This search concerns BaNaTiBiO6 (F-43m) and its lattice parameter a. The target is 8.0462 Å, with a tolerance of 0.0090 Å. The setting to vary is the pressure, and the runs use r2SCAN in the unnamed plane-wave code. The available settings are limited to 0, 3, 6 and 12 GPa.

The search starts at 0 GPa. The result is 8.0955 Å.

The last value was too high. It is known that pressure usually shortens the lattice parameters. We therefore try 3 GPa. With this setting the result is 8.0456 Å.

This value is close enough to 8.0462 Å. The search ends after two runs.

Exactly 8.0462 Å would lie at about 2.96 GPa. This follows from interpolating between the runs.